Screening crystals with the hcp structure for a target maximum zone-centre phonon frequency without LO shift

Among 10 crystals with the hcp structure, a crystal with a maximum zone-centre phonon frequency without LO shift of 123 cm⁻¹, within 8 cm⁻¹, is sought. Each candidate is calculated in turn with PET-OMAD-S using UPET.

The table lists the mean nearest-neighbour distance of the candidates, as obtained in earlier calculations.

| candidate | mean nearest-neighbour distance (Å) |
|---|---|
| Pd | 2.72 |
| Li | 3.05 |
| Ru | 2.63 |
| Rh | 2.66 |
| Pb | 3.47 |
| Mg | 3.16 |
| Ag | 2.85 |
| Al | 2.82 |
| Hf | 3.09 |
| Y | 3.48 |

In earlier results for crystals with the hcp structure, the maximum zone-centre phonon frequency without LO shift is mostly lower when the mean nearest-neighbour distance is larger. This relation is used to select the next candidate.

For Ag, the first candidate, the maximum zone-centre phonon frequency without LO shift comes out as 171 cm⁻¹.

Since the value exceeds the target, a crystal with a larger mean nearest-neighbour distance is chosen next. This is Li, at 3.05 Å, which gives 326 cm⁻¹.

The result for Li moved away from the target, contrary to the working rule, so the mean nearest-neighbour distance does not determine the outcome alone. The search continues. With the result too high, the search turns to a larger mean nearest-neighbour distance. Y, with 3.48 Å, gives 122 cm⁻¹.

The search ends here, since this crystal meets the target within the tolerance.